I wanted to know at which biaxial strain in the (001) plane the volume per atom of HfReTe2S2 (Imm2) would come to 25.08 Å³, within 0.05 Å³. This was worked out with PBE calculations in VASP. We were able to run the calculations at -2, -1, 0, +1 and +2 % and at no other settings.

The first setting tried was +1 %, and the result was 25.28 Å³. At this point the value was too high. From physics, stretching a crystal usually gives it more volume. Following this, 0 % was run next and gave 25.06 Å³. Since this lay within the tolerance, no further runs were needed, and two runs had been made in total. Interpolating between the runs, exactly 25.08 Å³ would have been reached at about +0.09 %.